I used r2SCAN in the unnamed code to find which of 12 crystals of space group C2/m reaches a density of states at the Fermi level of 0.546 states/eV per atom. The tolerance was 0.020 states/eV per atom, and each run covered one candidate. The geometries come from an earlier relaxation with PBE. That is not the method behind the values here.

For all candidates, the mean atomic mass is known beforehand:

```
candidate  mean atomic mass (u)
Cd4Co3                       89
Mn3CrTe4                     91
Mn3CoTe4                     92
Cd4Pd3                      110
Al2Ga3Fe5                    54
Cu5Pt                        85
Ni5Pt                        81
LuZrAu4                     176
Cd4Pt3                      148
Fe4Ni                        56
Cd4Ni3                       89
Mn3NiTe4                     92
```

I went by a trend seen in earlier results for crystals of space group C2/m. Those with a higher mean atomic mass mostly have a lower density of states at the Fermi level.

1. Cd4Pd3 came first. Its density of states at the Fermi level is 0.336 states/eV per atom.
2. Too low, so I picked Ni5Pt, whose mean atomic mass is lower at 81 u. Its result is 0.829 states/eV per atom.
3. The value is too high. Next came Mn3CoTe4, with a higher mean atomic mass of 92 u. That gives 0.537 states/eV per atom.

That matches the target of 0.546 states/eV per atom. The search ends with this crystal, after three runs.